A target effective electron mass among crystals of space group Cm

Which of 9 crystals of space group Cm has an effective electron mass of 0.18 mₑ, within 0.01 mₑ? Candidates are calculated one at a time with PBEsol using VASP. The table below lists the minimum direct gap of each candidate. These values come from earlier calculations.

| candidate | minimum direct gap (eV) |
|---|---|
| Al4In2Sb3As3 | 0.3 |
| Al3InS6 | 1.4 |
| CaMg2CdSe4 | 1.9 |
| Al2Ga3InP6 | 1.3 |
| Be3Cd3SeS5 | 1.8 |
| SiGe3Sn2N8 | 1.1 |
| Cs4P2S5 | 2.2 |
| Y2HfGeO7 | 4.4 |
| Mg4TeSeS2 | 1.9 |

Among crystals of space group Cm, a larger minimum direct gap usually goes with a larger effective electron mass. The search uses this to pick the next candidate.

Candidate one is Al4In2Sb3As3. Its calculated effective electron mass is 0.06 mₑ. This lies below the target. Next is SiGe3Sn2N8, whose minimum direct gap is larger, at 1.1 eV. Its result is 0.18 mₑ. The search is complete after two runs. This crystal meets the target.